This search looked for the strain along [0001] under uniaxial stress at which MgZn3O4 (P3m1) had a volume per atom of 11.854 Å³, within 0.009 Å³. All runs used rigid-ion Morse in LAMMPS. Only the settings 0, +1.5, +3 and +4.5 % were accessible to the calculations.

The first run, at 0 %, gave 11.735 Å³.

Because stretching a crystal usually gives it more volume, a value that was too low pointed towards +3 %. The run at +3 % gave 11.848 Å³. That result was close enough to 11.854 Å³, so the search stopped after two runs.